### A survey of crystals of space group P2_1/c in search of a wanted volume per atom

The question here is which of 11 crystals of space group P2_1/c has a volume per atom of 23.71 Å³, within 0.50 Å³. The volume per atom is calculated with PET-MAD-S 1.6 in UPET, one candidate at a time.

The following table gives the known mean atomic mass for every candidate.

| candidate | mean atomic mass (u) |
|---|---|
| MgPdTe4 | 106.85 |
| CoAuSe4 | 95.30 |
| Pb2O3 | 92.48 |
| Na3YF6 | 27.19 |
| Na2ZnS2 | 35.10 |
| CuF2 | 33.85 |
| HfSe2 | 112.14 |
| Na3InF6 | 29.78 |
| AgP2 | 56.61 |
| Sb2O5 | 46.22 |
| AuP2 | 86.31 |

The choice is guided by a trend seen in earlier results for crystals of space group P2_1/c: a higher mean atomic mass mostly comes with a larger volume per atom.

For CuF2, the first candidate, the result is 11.43 Å³. The result is too low. Following the rule of thumb, we pick HfSe2, which has a higher mean atomic mass of 112.14 u, and obtain 23.61 Å³. This is the crystal we wanted, and the search ended after two runs.